The aim is to find the biaxial strain in the (001) plane for which LaAlO3 (cubic perovskite) has a band gap of 3.279 eV, with a tolerance of 0.020 eV. Each run is a calculation with PBE in Quantum ESPRESSO. The structures used here are not relaxed with the same method. They were relaxed earlier with PBEsol. Keep in mind that runs exist for 0, +0.8, +1.6 and +2.4 % only.

The first run, at 0 %, gives 3.572 eV. The first run was made at an extreme setting, and the result was above the target. Only one side of the range is left to try. With +0.8 % the value is 3.417 eV. A linear estimate from the last two runs puts the target near +1.51 %. We use the closest available setting, +1.6 %, and get 3.270 eV. This meets the target within the tolerance. In total the search took three runs.